At which biaxial strain in the (001) plane does the mean nearest-neighbour distance of Ge (diamond) reach 2.4408 Å, within 0.0020 Å? This is answered by calculations with PBEsol in VASP. Runs can be carried out at -1.5, -0.75, 0, +0.75 and +1.5 %, and at no other setting.

The search starts at 0 %. The result there is 2.4563 Å. Result so far: too high. Physical basis for the next step: stretching a crystal usually moves its atoms apart. Next setting: -1.5 %, giving 2.4412 Å. The result lies within the tolerance of the target value, and the search stops after two runs.